Which of 10 films that contain lanthanum has a density of states near the Fermi level of 0.286 states/eV per atom within 0.040 states/eV per atom? To answer this, candidates were calculated one after another using LDA as implemented in CP2K 2026.2.

For reference, the values of mean nearest-neighbour distance obtained in earlier calculations are summarised below for all candidates.

| candidate | crystal structure | film | mean nearest-neighbour distance (Å) |
|---|---|---|---|
| La2Y(10-10) | – | 10 Å, Y at the surface | 3.4849 |
| LaAl2Ge2(11-20) | P-3m1 | 6.4 Å | 2.6084 |
| La3Cd4Hg2(11-20) | – | 8 Å, Cd at the surface | 3.0153 |
| La2GaCo2Si(100) | – | 8 Å, Ga at the surface | 2.4377 |
| La2Sc3S5(110) | – | 9 Å, La at the surface | 2.5600 |
| LaCoSi(100) | – | 8 Å, Si at the surface | 2.4295 |
| LaC2(001) | I4/mmm | 13.1 Å | 1.6974 |
| LaNi2Si(11-20) | R-3m | 8.0 Å | 2.4216 |
| LaHg2(11-20) | P6/mmm | 5.0 Å | 3.1044 |
| La3Cu4Hg2(11-20) | – | 8 Å, Cu at the surface | 2.7081 |

The choice of the next candidate draws on earlier results for films that contain lanthanum, in which a larger mean nearest-neighbour distance was mostly accompanied by a higher density of states near the Fermi level. We began with LaNi2Si(11-20), obtaining a density of states near the Fermi level of 0.797 states/eV per atom. Being above the target, this result points to a smaller mean nearest-neighbour distance. LaC2(001), with 1.6974 Å, was therefore calculated next and gives 0.304 states/eV per atom. This crystal meets the requirement, and no further candidates were examined.